Calculations with r2SCAN, performed in the unnamed plane-wave code, were used to establish at which strain along [001] under uniaxial stress the density of Ir5Ru (C2/m) came to 21.15 g/cm³ within a tolerance of 0.02 g/cm³. No settings other than -3.6, -2.4, -1.2 and 0 % could be used for the runs.

The first run, at −1.2 %, gave 21.02 g/cm³. The current value was too low, and because stretching a crystal usually lowers its density, the search turned to the side this implied. At −2.4 % the result was 21.15 g/cm³. This met the target of 21.15 g/cm³ within the tolerance, and no further runs were made.